Goal for ZnS (wurtzite): find the biaxial strain in the (10-10) plane that gives a volume per atom of 19.4 Å³, to within 0.1 Å³. Runs are done in UPET at the PET-MAD-S 1.6 level. We can set up runs at -0.75, 0, +0.75 and +1.5 % and at no other setting.

Run 1, at 0 %, yields 19.6 Å³. Current value too high. As stretching a crystal usually gives it more volume, -0.75 % is the setting to try now. It gives 19.4 Å³. Close enough to 19.4 Å³. Stopped after two runs.